We search 12 crystals that contain sulfur for a density of 6.110 g/cm³, within 0.200 g/cm³. Each candidate is calculated in turn with LDA in CP2K. The candidates and their known mean atomic mass are listed here.

```
candidate       structure  mean atomic mass (u)
BiSbTeSeS            P2/m                 113.9
MgCd2S3              Imm2                  57.6
BPS2O2                 C2                  23.0
MgS             NiAs type                  28.2
Zn2GaAgS4           I-42m                  54.6
ZnCd3S4              P3m1                  66.4
BiSbTe2S              R3m                 123.6
TiSn2Se2S4             Cm                  63.5
ZnHgS2               P3m1                  82.5
Mo4Te3S5               Pm                  77.2
MnCoS        half-Heusler                  48.6
Mg3Hg2Te3S2            Cm                  92.1
```

Earlier data on crystals that contain sulfur show a trend. A higher mean atomic mass mostly comes with a higher density.

1. First candidate: MgCd2S3. Result: 4.029 g/cm³.
2. Too low. Next is Mg3Hg2Te3S2, whose mean atomic mass is higher at 92.1 u. The result is 5.287 g/cm³.
3. From a straight line through the last two points, the target lies near a mean atomic mass of 114.7 u. We take BiSbTeSeS, at 113.9 u, and get 6.909 g/cm³.

The search stopped after three runs. According to the results and the search rule, the wanted mean atomic mass lies between 92.1 u and 113.9 u. No untried candidate has a mean atomic mass in this range. The closest result was 6.909 g/cm³, for BiSbTeSeS.